Finding the biaxial strain in the (110) plane that gives SiO2 (I-42d) a chosen volume per atom

For SiO2 (I-42d), we want the biaxial strain in the (110) plane that gives a volume per atom of 16.745 Å³ within 0.060 Å³. Calculations with HSE06 in VASP settle this. Runs are possible only at the following settings: 0, +1.5, +3 and +4.5 %.

Starting at 0 %, we get 15.482 Å³.

So far the result is too low, and stretching a crystal usually gives it more volume. That points to +1.5 % as the next setting. It gives 15.915 Å³.

A linear estimate from the last two runs puts the target near +4.4 %. We run at +4.5 %, the closest setting available, and get 16.774 Å³.

This is within the tolerance, so the search ends here.